Among 13 crystals that contain germanium, one with a band gap of 0.5 eV, within 0.1 eV, is sought. The band gap is calculated for one candidate at a time at the PBE+D3 level with Quantum ESPRESSO 7.5. All calculations were carried out on structures previously relaxed with PBEsol. The mean atomic mass of each candidate, known beforehand, is listed below.

```
candidate      structure  mean atomic mass (u)
SiGe5N8               Pm                  35.9
MgGeO3              C2/c                  29.0
Ge3N4              Fd-3m                  39.1
GeSn         zinc blende                  95.7
SiGe5Sb8              Pm                  97.5
SiGeO4                C2                  27.5
Ge2Sn2Se3S5           Cm                  65.0
Si2GeSnO8           Pmmm                  31.3
GePb4C3             Amm2                 117.2
CaGe2               Cmmm                  61.8
Si2GeN4               Cc                  26.4
SrSiGePbO6          Pmmm                  49.2
Mg2GeSnN4             Pc                  37.0
```

Among crystals that contain germanium, a smaller band gap has mostly been found together with a higher mean atomic mass in earlier work. The selection is guided accordingly. A value of 0.0 eV is obtained for GeSn, the first candidate. As the result is too low, Ge2Sn2Se3S5 is calculated next, its mean atomic mass of 65.0 u being lower. It yields 0.0 eV. The result lies below the target, and the next candidate is therefore SrSiGePbO6, whose mean atomic mass is lower at 49.2 u. A value of 0.5 eV is obtained. This result is within the tolerance, so this crystal was identified as the one sought.